# Determination of the biaxial strain in the (001) plane at which Ti2SiGe3 (C222) attains a specified in-plane stress

For Ti2SiGe3 (C222), the biaxial strain in the (001) plane is to be found at which the in-plane stress equals -2.8 GPa within 0.6 GPa. Runs are made with PBEsol in Quantum ESPRESSO 7.5. Only the settings -2, -1, +1 and +2 % can be used for runs.

Starting at +2 %, the calculation yields 4.8 GPa. Because more stretching needs more tensile stress, a value that is too high indicates on which side the search should continue. Accordingly, -1 % is tried next, and -3.0 GPa is obtained. Agreement with the target within the tolerance is reached, and the search is closed, two runs having been made. Interpolation between the calculated points places exactly -2.8 GPa at roughly -0.92 %.